**Screening crystals with the Heusler structure for a chosen volume per atom**

Here 11 crystals with the Heusler structure are screened for a volume per atom of 12.933 Å³, with a tolerance of 0.300 Å³, by calculating one candidate after the other with AM05 in SIESTA.

Below are the candidates together with their mean atomic mass, which is known already.

```
candidate  mean atomic mass (u)
MgCu2Ge                      56
CuAu2Sn                     144
Al2CoNi                      43
HfInCu2                     105
MnNi2Sn                      73
Co2CuSn                      75
CaCdAu2                     137
CsK2Bi                      105
LiGa2Pt                      85
Ni2CuSn                      75
MnInNi2                      72
```

Earlier results for crystals with the Heusler structure show that those with a higher mean atomic mass mostly have a larger volume per atom, which helps guide the choice of the next candidate. The first candidate is LiGa2Pt, and its volume per atom comes out at 14.230 Å³. As the result lies above the target, the search continues with Co2CuSn, where the mean atomic mass is lower at 75 u, and obtains 12.655 Å³. This is the one we were after, which ends the search after two runs.